# Search among crystals that contain aluminium for a target shear modulus

Among 12 crystals that contain aluminium, I searched for one with a shear modulus within 2.0 GPa of 66.8 GPa, calculating the candidates one at a time with PET-OMAD-S+D3(BJ) in UPET 0.3.1. The following table shows, for every candidate, the formation energy known from earlier calculations.

| candidate | structure | formation energy (eV/atom) |
|---|---|---|
| AlGa3BiAs3 | Amm2 | -0.1458 |
| Al2B2AsP3 | Amm2 | -0.1683 |
| AlB5P3N3 | Cm | -0.3843 |
| AlGaB2P4 | P-42m | -0.2290 |
| Al2Cu2SeS3 | C2 | -0.7893 |
| Al4In3As4P3 | R3m | -0.2635 |
| NaAlSi2N4 | I-4 | -1.1739 |
| GaAlN2 | R-3m | -0.8870 |
| AlIn2As3 | C222 | -0.1968 |
| Al4Ga3As6N | R3m | -0.2692 |
| AlGaInN3 | P2_1 | -0.7657 |
| GaAlSb2 | I-42d | -0.0456 |

I relied on a trend seen in earlier results for crystals that contain aluminium: where the formation energy is higher, the shear modulus mostly falls.

For the first candidate, Al4Ga3As6N, the shear modulus is 23.7 GPa.

That is too low, so I turned next to a crystal with a lower formation energy: AlGaInN3, whose formation energy is -0.7657 eV/atom. It gives 86.2 GPa.

Since the result is too high, the next candidate has a higher formation energy. I chose AlB5P3N3 (-0.3843 eV/atom), which gives 65.0 GPa.

I therefore take this crystal as the answer to the search, after three runs in total.